**How the pressure can bring BiSbTe3 (P2/m) to a wanted lattice parameter a**

To find out at which pressure the lattice parameter a of BiSbTe3 (P2/m) equals 7.643 Å to within 0.004 Å, a series of optB88-vdW calculations was run in CP2K 2026.2. Only the settings 0, 0.5, 1 and 1.5 GPa were available for the runs.

The first run, at 0 GPa, gives 7.718 Å. Physics gives a clear hint here: pressure usually shortens the lattice parameters. With the value too high, the next setting to try was 1 GPa, and it produced 7.670 Å. The last two runs give a straight line that meets the target at roughly 1.56 GPa, and the run at the closest available setting, 1.5 GPa, gives 7.645 Å. Since this result lies within the tolerance, the search was complete after three runs.